Which of 15 crystals that contain bismuth has a mean nearest-neighbour distance of 3.36 Å, within 0.05 Å? To answer this, the mean nearest-neighbour distance of one candidate after another is calculated with PBE in the unnamed code. For all candidates, the mean atomic mass is known in advance, as shown below.

| candidate | mean atomic mass (u) |
|---|---|
| SrBiSbO6 (P312) | 57.15 |
| Ag6BiSb (P-6m2) | 122.25 |
| NaScBi2Sb2 (Pm) | 121.57 |
| Ba2NbBiO6 (P4/mmm) | 67.25 |
| LaBi (rock salt) | 173.94 |
| Al2GaBiSb4 (P-4m2) | 102.46 |
| NbBiSe4 (Cmmm) | 102.96 |
| TaBiP4O10 (Pc) | 42.11 |
| Cu3Sn2Bi3 (P4mm) | 131.87 |
| Pd2BiAs (P-6m2) | 124.19 |
| LiHf2BiO6 (P4/mmm) | 66.89 |
| ScBiO3 (R-3c) | 60.39 |
| ScAl2BiO6 (R3) | 40.39 |
| CaLaBi2O6 (Fm-3m) | 69.29 |
| GeBiSbTe4 (P2) | 130.54 |

Among crystals that contain bismuth, a higher mean atomic mass has mostly gone together with a larger mean nearest-neighbour distance in earlier results, and the search uses this as a guide.

The first candidate is Ba2NbBiO6, and its mean nearest-neighbour distance comes out as 2.27 Å. The value is below the target. The next candidate therefore has a higher mean atomic mass: LaBi, at 173.94 u, gives 3.33 Å. This crystal meets the requirement, and the search is complete after two runs.